# Target lattice parameter c of MgPbS2 (P3m1) via control of pressure

Objective: find the pressure at which the lattice parameter c of MgPbS2 (P3m1) reaches 7.61 Å within 0.01 Å. Each run is an optB86b-vdW calculation in VASP. Runs are available only at the following settings: 0, 2, 4 and 8 GPa.

The first run is made at 0 GPa and gives 7.76 Å. The current result is too high. It is known that pressure usually shortens the lattice parameters. Accordingly, 2 GPa is chosen next. Result: 7.70 Å. A straight line through the last two runs reaches the target at about 5.0 GPa. The nearest available setting is 4 GPa, which gives 7.66 Å. From a linear estimate the target lies at about 6.5 GPa. At 8 GPa, the nearest available setting, the value is 7.62 Å. The result agrees with the target of 7.61 Å within the tolerance. The search is complete after four runs.